The aim was to find the biaxial strain in the (010) plane for which Si3GeO8 (C2/m) has a minimum direct gap of 3.693 eV, to a tolerance of 0.010 eV. Calculations were carried out with PBE in Quantum ESPRESSO 7.5. Runs are available at -1, 0, +1 and +2 % and at no other settings.

An initial calculation at 0 % returned 3.588 eV. The value is too low, and one point alone does not indicate the direction of the trend. A second run at -1 % gave 3.696 eV.

The target is satisfied at -1 %, where the value is 3.696 eV. This required two runs. Interpolating between the runs, exactly 3.693 eV would be reached at about -0.97 %.